Goal: among 12 crystals that contain lutetium, a crystal with an effective electron mass of 0.43 mₑ (within 0.07 mₑ). Each candidate was run singly with PBEsol in SIESTA 5.4.2. Geometry: relaxed with PBE prior to the calculations recorded here. Values of band gap from earlier calculations, one per candidate:

| candidate | structure | band gap (eV) |
|---|---|---|
| LuYO3 | R3c | 4.194 |
| RbLuSO | R3m | 1.893 |
| Lu4S5O | Cm | 1.677 |
| LuScTa2O8 | P2 | 3.925 |
| LuY2ScO6 | R3 | 4.403 |
| LuGaO3 | P6_3/mmc | 2.078 |
| LuYNb2O8 | P1 | 2.752 |
| LuScAl2O6 | R3 | 4.538 |
| Lu2MgO4 | I4/mmm | 3.058 |
| LuAlGaInO6 | Cm | 1.935 |
| LuScSi2O7 | C2 | 4.527 |
| LuGaO3 | I4/mcm | 3.485 |

Earlier results for crystals that contain lutetium showed that those with a larger band gap mostly had a larger effective electron mass. This guided the choice of candidates. The first crystal calculated was LuY2ScO6, with a result of 0.61 mₑ. Too high, so a crystal with a smaller band gap was taken next: LuYO3 (band gap 4.194 eV). It gave 0.43 mₑ. Its result lay within the tolerance, so this was the crystal looked for. The search ended after two runs.